The effective electron mass of InAuS3 (C2/c) is to be brought to 0.605 mₑ, within 0.010 mₑ, by adjusting the biaxial strain in the (100) plane. Each run is a PBEsol calculation in CP2K. The crystal structures had previously been relaxed with PBE. Only the settings -2.4, -1.2, 0, +1.2 and +2.4 % may be used for the runs.

The search begins at 0 %, which gives 0.641 mₑ. This is too high, and a single run cannot show which way to move, so a second run is made at -1.2 %. It gives 0.583 mₑ. Settings -1.2 % and 0 %, which are neighbours, give results either side of 0.605 mₑ, and neither lies within the tolerance, so no setting is found. The closest result is that of -1.2 %, namely 0.583 mₑ. A straight-line estimate puts the target at about -0.7 %.